This memo tracks a search over 12 crystals of space group R32. Target minimum direct gap: 7.95 eV, within 0.20 eV. Runs use G0W0@PBE in VASP, one crystal at a time. Structures were not relaxed in these runs. They had been relaxed earlier with PBEsol.

Candidates and their known mean atomic mass:

```
candidate  mean atomic mass (u)
KLiBi2O6                     56
YAlO3                        33
MgSiO3                       20
LaScAl2O6                    33
KTa2AgO6                     60
LaYAl2O6                     38
ScAlO3                       24
AlGaO3                       29
YInO3                        50
KBe2BO3F2                    17
AlInO3                       38
GaInO3                       47
```

In earlier results for crystals of space group R32, mean atomic mass and minimum direct gap mostly move in opposite directions. A higher mean atomic mass points to a smaller minimum direct gap. The next candidate is picked on that basis. We start with ScAlO3. Result: 7.09 eV. Too low, so we look for a lower mean atomic mass. MgSiO3 has 20 u. It gives 8.07 eV. This crystal fits the target 7.95 eV. The search ends here, after two runs.